We calculate the band gap of 13 crystals that contain gallium with LDA in SIESTA, one candidate at a time, until one comes within 0.20 eV of 3.03 eV. The structures used here were relaxed beforehand with r2SCAN.

To guide the choice, here is the known mean atomic mass of each candidate.

| candidate | mean atomic mass (u) |
|---|---|
| Ba2TaGaO6 (Fm-3m) | 62.13 |
| Al2Ga3As5 (R3m) | 63.77 |
| AlGaIn2N4 (I-4) | 47.80 |
| GaInH6N2F6 (Cm) | 20.79 |
| GaIn2Te3 (C2/m) | 113.69 |
| GaB2As3 (P3m1) | 52.68 |
| NaGaHg2Se3S (Cm) | 95.36 |
| AlGaIn2N4 (I-42m) | 47.80 |
| Y2Ga8Cu (P4/mmm) | 72.65 |
| AlGa2BN4 (Pm) | 29.16 |
| Al3Ga3As2N4 (Pmm2) | 41.33 |
| AlGaInSb3 (P6_3mc) | 96.13 |
| Al5Ga3Sb4As4 (Cm) | 70.68 |

Previous results for crystals that contain gallium show band gap mostly decreasing as mean atomic mass increases, so the candidates are chosen with that in mind.

Our first calculation is for GaB2As3, with a result of 0.35 eV. We need to go up, so we try GaInH6N2F6, whose mean atomic mass of 20.79 u is lower. The calculation gives 4.66 eV. Going by a straight line through the last two points, the target should sit at a mean atomic mass of about 32.85 u. The best match still available is AlGa2BN4, with 29.16 u. Its result is 3.11 eV. Since the value is within the tolerance, this is the crystal the search was meant to find.